We want to find, among 15 crystals of four elements, one whose maximum zone-centre phonon frequency without LO shift is 412.05 cm⁻¹ to within 20.00 cm⁻¹. Each candidate is calculated in turn with r2SCAN in the unnamed plane-wave code. Below is the mean nearest-neighbour distance of every candidate as obtained in earlier calculations.

<table>
<tr><th>candidate</th><th>structure</th><th>mean nearest-neighbour distance (Å)</th></tr>
<tr><td>MgGeAsN</td><td>P3m1</td><td>2.05</td></tr>
<tr><td>Al3Ga3Sb5As</td><td>P3m1</td><td>2.61</td></tr>
<tr><td>Al2In2BiP3</td><td>Amm2</td><td>2.48</td></tr>
<tr><td>Ti2TaC2N</td><td>P-3m1</td><td>2.16</td></tr>
<tr><td>AlIn2BiAs2</td><td>Cm</td><td>2.58</td></tr>
<tr><td>AlB2Sb2As</td><td>P3m1</td><td>2.24</td></tr>
<tr><td>Li2PNO2</td><td>Cmc2_1</td><td>1.70</td></tr>
<tr><td>LiAlCo4Se8</td><td>F-43m</td><td>2.38</td></tr>
<tr><td>MgZn2Cd3O6</td><td>P31m</td><td>2.02</td></tr>
<tr><td>LaYV2O8</td><td>I-4</td><td>1.84</td></tr>
<tr><td>ScZnAsSe</td><td>R3m</td><td>2.49</td></tr>
<tr><td>ScNbPb2O6</td><td>P4/mmm</td><td>2.14</td></tr>
<tr><td>AlGaCdSe4</td><td>I-4</td><td>2.44</td></tr>
<tr><td>KNa2AgO2</td><td>I4mm</td><td>2.20</td></tr>
<tr><td>Sc2Ga2InN5</td><td>C2/m</td><td>2.15</td></tr>
</table>

Since earlier results for crystals of four elements show that those with a larger mean nearest-neighbour distance mostly have a lower maximum zone-centre phonon frequency without LO shift, we let the mean nearest-neighbour distance guide which candidate comes next.

The search begins with AlIn2BiAs2, at 339.55 cm⁻¹. Below target. The next choice is Al2In2BiP3, with a smaller mean nearest-neighbour distance of 2.48 Å. Its result is 413.52 cm⁻¹. This crystal therefore fulfils the search, which ends after two runs.